I go through 10 crystals that contain tin one by one, calculating the band gap with PBEsol in ABINIT 10.8.3, until one is within 0.10 eV of 1.73 eV. From earlier calculations I already have the volume per atom of each candidate:

```
candidate   structure  volume per atom (Å³)
Ti2GeSnO6       Fm-3m                  11.6
Si2GeSnO8        Cmm2                   9.2
GeSnPb7C7        P3m1                  19.5
SnO2           P3_121                  16.6
BeSn2PbAs4        I-4                  27.0
SnP3             R-3m                  20.2
SrMoSnO6         P312                  14.4
Si2GeSnO8         P-1                   9.2
Ti3Sn           Pm-3n                  17.4
SnO2            Fd-3m                  29.0
```

My choice follows earlier results for crystals that contain tin, in which a larger volume per atom mostly came with a smaller band gap.

1. Run 1 is SrMoSnO6, giving 2.01 eV.
2. Too high, so next a crystal with a larger volume per atom: SnO2 (P3_121), at 16.6 Å³. It gives 1.72 eV.

This is the crystal I was looking for, and the search ends after two runs.